Finding a target band gap among crystals that contain sulfur

Among 11 crystals that contain sulfur, I searched for one with a band gap within 0.020 eV of 0.619 eV, calculating the candidates one at a time with PBEsol+D3(BJ) in PySCF 2.15.1. The crystal structures come from an earlier relaxation with PBE+D3(BJ). Below, each candidate is listed with its known mean atomic mass.

```
candidate         mean atomic mass (u)
SnSeS (C2/m)                      76.6
In8Se5S3 (P3m1)                   88.1
SnSeS (P3m1)                      76.6
In6Te2Se3S (Cm)                  101.1
Al4SeS3 (P3m1)                    35.4
Ga8Se5S3 (P3m1)                   65.6
As4Se3S3 (Cm)                     63.3
Al4TeSeS2 (P3m1)                  47.3
In4SeS3 (P3m1)                    79.3
InS (C2/m)                        73.4
In6Te4SeS (Cm)                   109.2
```

I relied on a trend seen in earlier results for crystals that contain sulfur: where the mean atomic mass is higher, the band gap mostly falls. For the first candidate, In4SeS3, the band gap is 0.500 eV. Since the result is too low, the next candidate has a lower mean atomic mass. I chose InS (73.4 u), which gives 0.694 eV. Too high, so I looked for a higher mean atomic mass and took SnSeS (C2/m) (76.6 u). The result is 0.615 eV. So this is the crystal that the search was meant to find, reached after three runs.